On the biaxial strain in the (100) plane required for a prescribed mean nearest-neighbour distance of AlCuTe2 (I-42d)

We determine the biaxial strain in the (100) plane at which the mean nearest-neighbour distance of AlCuTe2 (I-42d) reaches 2.592 Å to within 0.002 Å, using MACE-MPA-0+D3(BJ) calculations performed with MACE 0.3.16. The available runs are restricted to settings of -3, -1.5, 0, +1.5 and +3 %.

We begin at −1.5 %, which gives 2.575 Å. The current value is too low. As stretching a crystal usually moves its atoms apart, the appropriate next setting is +1.5 %, for which the calculation returned 2.593 Å. The result agrees with the target of 2.592 Å within the tolerance, which concludes the search.